Calculations with HSE06 in VASP are used to identify which of 13 crystals that contain arsenic reaches a minimum direct gap of 2.674 eV, within 0.070 eV, by taking the candidates one at a time. Before these calculations, the crystal structures had been relaxed with a different method, namely LDA.

Each candidate's mean atomic mass, known beforehand, appears in the table that follows.

```
candidate          mean atomic mass (u)
PdAs2 (C2/c)                         85
Ga3As2P (I-4m2)                      65
In3AsP2 (P3m1)                       80
GaAlAs2 (R3m)                        62
AlGa4As5 (R3m)                       68
GaInAsP (R3m)                        73
AlGaSbAs (P3m1)                      73
Al3As2P (Imm2)                       44
Al3GaAsP3 (R3m)                      40
Al2Ga3As2P3 (R3m)                    51
AlAs (wurtzite)                      51
ScAl2InAs4 (P3m1)                    64
Ga3As2P (Imm2)                       65
```

Since earlier results for crystals that contain arsenic show that a higher mean atomic mass mostly goes with a smaller minimum direct gap, the mean atomic mass of each candidate serves as a guide in choosing which one to try.

The search begins with ScAl2InAs4, which yields 1.815 eV. That result is too low, so a crystal with a lower mean atomic mass comes next: Al3As2P, whose mean atomic mass is 44 u. It gives 2.294 eV. Because the last value is too low, the next candidate should have a lower mean atomic mass. Al3GaAsP3, at 40 u, is chosen and yields 2.715 eV. This is within the tolerance around the target of 2.674 eV, so the crystal sought has been found.